The question addressed is at which shear strain between [100] and [001] the Fermi velocity of HgPd (P4/mmm) reaches 10.027 ×10⁵ m/s, within 0.003 ×10⁵ m/s. This is answered by PBEsol calculations in VASP 6.6.1. Calculations can be carried out only at the following settings: 0, +1.5, +3 and +4.5 %.

A first run was made at 0 %, giving 10.033 ×10⁵ m/s.

The first run used an extreme setting and gave too high a value. The search can therefore proceed in one direction only, and +1.5 % is selected next. The result is 10.019 ×10⁵ m/s.

The search is concluded without a suitable setting being found. The target, 10.027 ×10⁵ m/s, falls between the results for 0 % and +1.5 %, but both lie outside the tolerance. The best result is 10.033 ×10⁵ m/s, obtained with 0 %, and the target would be reached at about +0.6 % by linear interpolation.